Here we search 13 crystals that contain gallium for an effective hole mass of 0.43 mₑ, allowing 0.08 mₑ either way. Every calculation is a PBE run in VASP, made for one candidate before moving on. The following table lists the band gap of the candidates, as found in earlier calculations.

```
candidate	band gap (eV)
Ga2InP3 (P6_3mc)	0.80
Al2Ga2Sb3As (C2)	0.31
Al3Ga2InP6 (P31m)	1.55
Al2Ga3As3P2 (R3m)	0.92
Al2GaInO6 (P-3m1)	2.47
Cs4Ga3BSe12 (P1)	1.61
Sc3Zn2GaO8 (Cm)	2.65
GaAl3As4 (R3m)	1.05
LaGa2BiO6 (P-3m1)	2.23
Al5GaInAs6P (Cm)	1.13
Al5Ga3Sb8 (Cm)	0.32
Al3Ga3In2N8 (Cm)	1.28
AlGa2As3 (C222)	0.65
```

We are guided by earlier results for crystals that contain gallium: within this group, a larger band gap mostly goes with a larger effective hole mass.

The search opens with LaGa2BiO6, which gives 2.43 mₑ.

That is too high, so we turn to a crystal with a smaller band gap: Al2Ga2Sb3As, whose band gap is 0.31 eV. It gives 0.07 mₑ.

The straight line through the last pair of results reaches the target at a band gap of about 0.60 eV. We therefore take AlGa2As3, whose band gap is 0.65 eV, and find 0.11 mₑ.

That is too low, so we turn to a crystal with a larger band gap: Al2Ga3As3P2, whose band gap is 0.92 eV. It gives 0.16 mₑ.

To bring the value up, we move to Al3Ga3In2N8, whose band gap of 1.28 eV is larger. Its result is 0.53 mₑ.

A linear estimate from the last two results points to a band gap of roughly 1.18 eV. Among those not yet tried, Al5GaInAs6P lies nearest with 1.13 eV, and we obtain 0.21 mₑ.

Taking the results so far together with the rule that has guided the search, the crystal we are looking for should have a band gap between 1.13 eV and 1.28 eV. None of the candidates not yet tried falls within that range, so the search ends here. The closest result was that of Al3Ga3In2N8, at 0.53 mₑ.